The task is to find the strain along [0001] under uniaxial stress at which the minimum direct gap of YSc2In2N5 (R3m) reaches 1.570 eV, within 0.007 eV. We answer this with PBEsol calculations in VASP 6.6.1. Only the settings 0, +0.75, +1.5 and +2.25 % can be used for runs.

A first run at 0 % yields 1.657 eV. With the first result too high and the first setting already at the edge of the range, there is only one direction left to search. Running +0.75 % next gives 1.613 eV.

From a straight line through the last two points, the target should lie near +1.48 %. The nearest setting we can use is +1.5 %, and it gives 1.567 eV. That is close enough to 1.570 eV to fall within the tolerance, and the search stops after three runs.

Here is the full list of runs, kept in the same order as they were made.

| strain (%) | minimum direct gap (eV) |
|---|---|
| 0 | 1.657 |
| 0.75 | 1.613 |
| 1.5 | 1.567 |